This problem asks for the pressure that brings the effective electron mass of BiSCl (Pnma) to 0.741 mₑ, within 0.020 mₑ. Each run is an r2SCAN+D3(BJ) calculation in VASP 6.6.1. Runs are possible at 0, 1.5, 3 and 6 GPa, and at no intermediate or other setting.

At 3 GPa, the first calculation yields 0.824 mₑ. This exceeds the target. To learn which way to go, a second run is made at 1.5 GPa, which gives 0.749 mₑ. This result is acceptable within the tolerance, which ends the search.